The aim is to find the share of P replaced by As at which the mean nearest-neighbour distance of Al2B3P5 (Cm) reaches 2.1239 Å, within 0.0050 Å. This is determined by calculations with PBEsol in GPAW. Results may be obtained at 0, 40, 60, 80 and 100 %, but not at intermediate or other settings.

The initial run is made at 60 % and gives 2.1042 Å. Since the value is too low and its dependence on the setting is not yet known, a further run is made at 0 %. It gives 2.0505 Å. A linear estimate from the last two runs places the target near 82 %. The closest available setting is 80 %, which gives 2.1259 Å. This satisfies the tolerance. In total the search comprised three runs.